# Finding a wanted mean nearest-neighbour distance among crystals that contain indium

I used PBE in GPAW to find which of 9 crystals that contain indium reaches a mean nearest-neighbour distance of 3.0156 Å. The tolerance was 0.0300 Å, and each run covered one candidate. Each candidate's mean atomic mass is already available. I list them below.

| candidate | mean atomic mass (u) |
|---|---|
| In6TeC3S2 (Cm) | 76 |
| Li2GaInSe4 (Pm) | 64 |
| MgScInC2 (P-4m2) | 42 |
| Li2InPb (P4/mmm) | 84 |
| LuIn2Ge (P4/mmm) | 119 |
| Al2InN3 (P3m1) | 35 |
| AlIn3As3P (Pm) | 78 |
| AlGaIn2SeS5 (P1) | 57 |
| Sc2AlInN4 (Cm) | 36 |

Earlier results tell us something about crystals that contain indium. When the mean atomic mass is higher, the mean nearest-neighbour distance is mostly larger too. I relied on that. The first candidate is LuIn2Ge. Its mean nearest-neighbour distance comes out as 3.0509 Å. The result is above the target. I moved to a crystal with a lower mean atomic mass, AlIn3As3P with 78 u. It comes out at 2.5358 Å. This falls short. Li2InPb has a higher mean atomic mass, 84 u, so I tried it next. It gives 3.0216 Å. This is the one. The search among the crystals stops here.